## Worked exercise: screening crystals that contain molybdenum for a given density of states at the Fermi level

We searched among 8 crystals that contain molybdenum for one with a density of states at the Fermi level of 0.508 states/eV per atom, within 0.050 states/eV per atom, calculating the density of states at the Fermi level of one candidate at a time with LDA in FLEUR. The calculations started from structures that had been relaxed with PBEsol. We already had the mean atomic mass for all candidates, as shown in the table.

| candidate | structure | mean atomic mass (u) |
|---|---|---|
| Ta2InMo | Heusler | 143 |
| Ta2CdMo | Heusler | 143 |
| TaMoCN | Cm | 76 |
| HfMoN | Pmn2_1 | 96 |
| LiTa2Mo | Heusler | 116 |
| MoN | WC type | 55 |
| WMoSi3Ge | P4mm | 73 |
| Ta2GaMo | Heusler | 132 |

The choice was guided by earlier results for crystals that contain molybdenum: among them, a higher mean atomic mass mostly came with a higher density of states at the Fermi level.

1. We began with LiTa2Mo and obtained 0.844 states/eV per atom.
2. Since the last result was too high, a candidate with a lower mean atomic mass was taken. For HfMoN (96 u), 0.532 states/eV per atom was obtained.

The value was close enough to 0.508 states/eV per atom, and the search stopped with this crystal.